Sought here is the biaxial strain in the (100) plane that gives TaNbW2Mo2 (Amm2) a density of 14.161 g/cm³ within 0.030 g/cm³. The values come from PBEsol in VASP 6.6.1. At settings other than -1.6, -0.8, 0, +0.8 and +1.6 %, no runs can be done.

With 0 % as the starting point, the value is 14.325 g/cm³.

It is known that stretching a crystal usually lowers its density. With the current value too high, that points to +0.8 %, and the run there gives 14.182 g/cm³. The target of 14.161 g/cm³ is met within the tolerance, and the search is complete after two runs.